# Strain along [111] under uniaxial stress as a route to a target Fermi velocity in CrN (rock salt)

At which strain along [111] under uniaxial stress does the Fermi velocity of CrN (rock salt) reach 2.28 ×10⁵ m/s, within 0.01 ×10⁵ m/s? Calculations with PBE in Quantum ESPRESSO answer this. Runs could be performed at -3, -2, -1 and 0 % and at no other settings.

The first run, at -2 %, gives 2.21 ×10⁵ m/s. A second run at 0 % is needed, because the value is too low and one run does not reveal which way to move. It gives 2.15 ×10⁵ m/s. Going the other way to -3 % gives 2.28 ×10⁵ m/s, since the last step led away from the target. Since this is within the tolerance of the target value, the search was complete after three runs.

Below, each of the runs described in this section is listed in the order in which it was made.

```json
[
  {"strain (%)": -2, "mean Fermi velocity (×10⁵ m/s)": 2.21},
  {"strain (%)": 0, "mean Fermi velocity (×10⁵ m/s)": 2.15},
  {"strain (%)": -3, "mean Fermi velocity (×10⁵ m/s)": 2.28}
]
```